Which of these 11 crystals that contain antimony reaches a maximum zone-centre phonon frequency without LO shift of 668.65 cm⁻¹, to within 20.00 cm⁻¹? Candidates were calculated one by one, LAK in VASP 6.6.1.

The table lists the mean nearest-neighbour distance for each candidate, from previous calculations.

| candidate | structure | mean nearest-neighbour distance (Å) |
|---|---|---|
| Al2SbP | R3m | 2.470 |
| InSb | zinc blende | 2.899 |
| Al4SbAs3 | Pmm2 | 2.513 |
| Mg3Sb2 | P-3m1 | 2.910 |
| B2SbP | R3m | 2.047 |
| Ca3SbAs | Pmm2 | 3.019 |
| B2SbAs | P-4m2 | 2.172 |
| Al2SbAs | R3m | 2.547 |
| GaSb | zinc blende | 2.710 |
| AlSb | zinc blende | 2.714 |
| Al2SbAs | P-4m2 | 2.567 |

Previous results for crystals that contain antimony say that a larger mean nearest-neighbour distance mostly means a lower maximum zone-centre phonon frequency without LO shift, at least within this group. The search relies on that.

I started with Ca3SbAs. Result: 236.46 cm⁻¹. Too low, so next a crystal with a smaller mean nearest-neighbour distance: B2SbAs (2.172 Å), which gives 676.74 cm⁻¹. That is close enough to 668.65 cm⁻¹ to be within the tolerance, so this crystal is the one sought.